Target: an effective hole mass of 0.26 mₑ, within 0.01 mₑ, for one of 13 crystals that contain gallium. Calculations are done one at a time with r2SCAN+D3(BJ) in GPAW. Each candidate already has a calculated band gap. These are:

```
candidate       structure  band gap (eV)
Ga8TeSe6S              Cm           1.28
Ga2TeSe                Cm           1.46
Ga4TeSe3             P2/m           1.11
AlGaSeS              P3m1           1.61
Ga4Se3S                Cm           1.57
AlGa2In5Te3Se5         Pm           0.79
AlGaCu2Se4            I-4           1.05
GaIn3Te4               Pm           0.62
GaIn2Se3               P1           1.00
Ga7InSe8             P3m1           1.28
GaIn5Te3Se3            Cm           0.77
GaIn3TeSe3             Pm           0.67
Al7GaTe3Se3S2          Pm           1.37
```

For crystals that contain gallium, earlier results link a larger band gap with a larger effective hole mass in most cases. Candidates are picked with this in mind.

1. First candidate: AlGaSeS, with an effective hole mass of 0.49 mₑ.
2. To bring the value down, GaIn5Te3Se3 is chosen (band gap 0.77 eV, smaller). Result: 0.21 mₑ.
3. A straight line through the last two results puts the target at a band gap of about 0.92 eV. Nearest among those left is GaIn2Se3 (1.00 eV), which gives 0.25 mₑ.

This crystal fits the target, and the search ends after three runs.